**Screening crystals of space group P4/mmm for a given density of states near the Fermi level**

Which of 13 crystals of space group P4/mmm has a density of states near the Fermi level of 0.19 states/eV per atom, within 0.03 states/eV per atom? The density of states near the Fermi level is calculated with r2SCAN in VASP 6.6.1, one candidate at a time. The crystal structures were relaxed beforehand with PBEsol. The table gives the mean atomic mass, already known, for every candidate.

| candidate | mean atomic mass (u) |
|---|---|
| BaCaCr2O6 | 37.7 |
| Fe5Co3Pd2 | 66.9 |
| ZrRuN2 | 55.1 |
| NiRuSi4 | 45.4 |
| SrZrTi2O6 | 37.1 |
| BaTi2Sb2S | 84.8 |
| Fe6CoPt | 73.6 |
| NbAg2Rh | 102.9 |
| TiRu6W | 104.8 |
| ScFe2BiO6 | 46.2 |
| Ca2NbFeO6 | 32.5 |
| La2AlRuO6 | 50.2 |
| TiTaRu2 | 107.7 |

Among crystals of space group P4/mmm, a higher mean atomic mass mostly goes with a higher density of states near the Fermi level, according to earlier results. The choice of candidate follows this.

The first candidate is BaTi2Sb2S, and its density of states near the Fermi level comes out as 0.55 states/eV per atom. Too high, so the search moves to a lower mean atomic mass. ScFe2BiO6, at 46.2 u, gives 0.48 states/eV per atom. The result is too high. Next is Ca2NbFeO6, whose mean atomic mass is lower at 32.5 u, and it gives 0.18 states/eV per atom. This crystal is the one that was looked for, so the search ends here.